The question was at which pressure the lattice parameter a of LiW2O4 (spinel) reaches 8.19 Å, within 0.01 Å. It was answered by calculations with PBEsol in VASP 6.6.1. Calculations are restricted to the settings 0, 3, 6 and 9 GPa, and no others can be run.

First, a run at 6 GPa was made, giving 8.22 Å. So far the value is too high. The next setting, 9 GPa, was picked on the side indicated by the fact that pressure usually shortens the lattice parameters, and it gave 8.18 Å.

The tolerance is met by this value, so the search was concluded. Exactly 8.19 Å would be obtained at about 8.25 GPa, as estimated by interpolation between the runs.